# Finding a crystal with a given maximum gap near the Fermi level among indium-doped crystals

Which of 12 indium-doped crystals has a maximum gap near the Fermi level of 1.30 eV, within 0.04 eV? We calculate the maximum gap near the Fermi level for one candidate at a time, with PBEsol in GPAW 26.7.0. Earlier work gives us the distance to the site's neighbours for all candidates. The table collects them.

```
candidate   crystal structure                                                               defect  mean distance to neighbours (Å)
Si2Ge                      Cm                                           In-doped, cell of 36 atoms                             2.54
SnC                     I-4m2  In-doped, −1.5% biaxial strain in the (001) plane, cell of 32 atoms                             2.21
ZnGeO3                    R-3                                           In-doped, cell of 40 atoms                             2.13
AlGa5As6                 P3m1                                           In-doped, cell of 48 atoms                             2.58
CdSe              zinc blende                                           In-doped, cell of 32 atoms                             2.69
GaAl3As4                P-43m                                           In-doped, cell of 32 atoms                             2.61
CdCu2SiSe4                I-4                                           In-doped, cell of 32 atoms                             2.65
ZnCd3Se4                 P3m1                                           In-doped, cell of 32 atoms                             2.65
AlGa2As3               P6_3mc                                           In-doped, cell of 36 atoms                             2.60
SiGe                    I-4m2                                           In-doped, cell of 30 atoms                             2.56
Si4SnC5                  P3m1                                           In-doped, cell of 40 atoms                             2.13
HfSiC2                    R3m                                           In-doped, cell of 28 atoms                             2.29
```

For indium-doped crystals, earlier results link the two properties: when the distance to the site's neighbours is larger, the maximum gap near the Fermi level is mostly smaller. We choose candidates with this in mind. Candidate one is In-doped ZnGeO3. The calculation gives 2.05 eV. Above the target. Next comes In-doped SiGe, with a larger distance to the site's neighbours of 2.56 Å. It gives 0.32 eV. Fit a straight line to the last two results. The target sits at a distance to the site's neighbours of about 2.32 Å. In-doped HfSiC2, with 2.29 Å, is the best match left and yields 1.29 eV. This crystal fits the target of 1.30 eV. We end the search here.